## CrPdO2 (C2/m): finding the strain along [010] under uniaxial stress that gives the wanted density of states near the Fermi level

We want the density of states near the Fermi level of CrPdO2 (C2/m) to be 0.395 states/eV per atom, give or take 0.005 states/eV per atom. The setting we change is the strain along [010] under uniaxial stress. Each run is an LDA calculation in VASP 6.6.1. Only a fixed set of settings can be run: -3, -1.5, 0, +1.5 and +3 %.

First run: at 0 %, we get 0.366 states/eV per atom. That is too low. One run does not tell us which way to go, so we try a second setting, +3 %. It gives 0.334 states/eV per atom. From the last two runs, a linear estimate puts the target at about -2.7 %. We take -3 %, the closest available. It gives 0.426 states/eV per atom. A straight line through the last two runs reaches the target at about -1.0 %. The nearest available setting is -1.5 %. It gives 0.392 states/eV per atom. Good, that is within the tolerance. No more runs are needed.